We search 11 sheets that contain bismuth for an ionisation energy of 5.44 eV within 0.04 eV, running rVV10 in the unnamed code on one candidate after another. The following table gives the band gap of the candidates, taken from earlier calculations.

| candidate | form | band gap (eV) |
|---|---|---|
| BiSbTeSe2 | parallel, Se over Te | 0.5 |
| BiSb5Te6Se3 | 2 layers | 0.4 |
| In2Bi2Sb2Te9 | single layer | 0.4 |
| Bi3SbTe6 | single layer | 0.8 |
| Bi5SbTe9 | single layer | 0.8 |
| Bi2Te3 | single layer | 0.8 |
| GeBiTe3 | 4 layers | 0.2 |
| BiBrO | 2 layers | 2.1 |
| Bi4Sb2Te8S | single layer | 0.7 |
| GeSnBi4S8 | single layer | 0.7 |
| SiBiTe3 | 3 layers | 0.8 |

Earlier results show a trend within sheets that contain bismuth. A larger band gap mostly comes with a higher ionisation energy, which points to the next candidate. The first calculation, for BiBrO, returns an ionisation energy of 7.29 eV. To bring the value down, we pick a crystal with a smaller band gap, Bi4Sb2Te8S at 0.7 eV. It gives 5.38 eV. That is too low, so the next candidate has a larger band gap: Bi3SbTe6, at 0.8 eV. It gives 5.46 eV. This crystal meets the target of 5.44 eV, so the search ends after three runs.